For Y4AlPd4Bi (P4/m), we search for the strain along [100] under uniaxial stress that gives a transverse strain of 1.116 % within 0.100 %. The runs use PBE in Quantum ESPRESSO. Calculations are available only at -3, -1.5, +1.5 and +3 %.

At +3 %, the result is -1.066 %. The current result is too low. It is known that a crystal that is stretched in one direction usually shrinks across it. The search therefore moves to -1.5 %, which gives 0.524 %.

A straight line through the last two runs reaches the target at about -3.2 %. The nearest available setting is -3 %. It gives 1.093 %. This value is close enough to 1.116 %. The search is complete after three runs.